# The biaxial strain in the (0001) plane at which ZnCr4SiC2 (P-6m2) reaches a given density

At what biaxial strain in the (0001) plane does the density of ZnCr4SiC2 (P-6m2) come to 6.32 g/cm³, within 0.01 g/cm³? This is answered by calculations with PET-OMAD-S, carried out in UPET. Within this data set, results can only be looked up at -1.6, -0.8, 0, +0.8 and +1.6 %.

The first run, at 0 %, gives 6.44 g/cm³.

At this point the value is too high. The search continues on the side given by the fact that stretching a crystal usually lowers its density, which leads to +0.8 % and a result of 6.38 g/cm³.

Drawing a straight line through the last two results puts the target near +1.60 %. The closest setting that can be used is +1.6 %, and it gives 6.32 g/cm³.

The result is within the tolerance, so the search stops here.

The table below lists all of the runs described above, in the order in which they were made.

| strain (%) | density (g/cm³) |
|---|---|
| 0 | 6.44 |
| 0.8 | 6.38 |
| 1.6 | 6.32 |